## Search among crystals of the CsCl type for a given electron–phonon coupling constant

Among 8 crystals of the CsCl type, one with an electron–phonon coupling constant of 0.141, within 0.010, is sought. Each candidate gets its own PBEsol calculation in ABINIT.

The candidates, with Drude plasma energy as known from earlier calculations:

| candidate | Drude plasma energy (eV) |
|---|---|
| ZrRu | 5.0 |
| AlRh | 4.9 |
| TaV | 8.4 |
| TiRu | 5.0 |
| RuSi | 5.7 |
| TaW | 8.2 |
| TaMo | 8.2 |
| AlCo | 4.1 |

The choice follows earlier results for crystals of the CsCl type: those with a higher Drude plasma energy mostly have a larger electron–phonon coupling constant as well.

TaW is calculated first and gives 0.381.

The value lies above the target. A lower Drude plasma energy is called for, and RuSi, at 5.7 eV, gives 0.148.

Found after two runs: this crystal is within the tolerance of the target value.